# Finding the biaxial strain in the (001) plane that gives Sc3Al2InN6 (P4mm) the maximum zone-centre phonon frequency without LO shift we want

The question here is at which biaxial strain in the (001) plane the maximum zone-centre phonon frequency without LO shift of Sc3Al2InN6 (P4mm) reaches 829.06 cm⁻¹, within 1.00 cm⁻¹. We'll answer it with PET-MAD-S 1.6 calculations in UPET. We can only run it at -0.8, 0, +0.8 and +1.6 %, so those are the settings to pick from.

At 0 %, the result is 813.98 cm⁻¹. That's too low, and from one run we can't tell which way to go, so we try +0.8 %. It gives 821.23 cm⁻¹.

A linear estimate based on the last two runs says about +1.66 %. The nearest setting we have is +1.6 %, giving 828.55 cm⁻¹. That lands inside the tolerance around the target of 829.06 cm⁻¹, so we stop.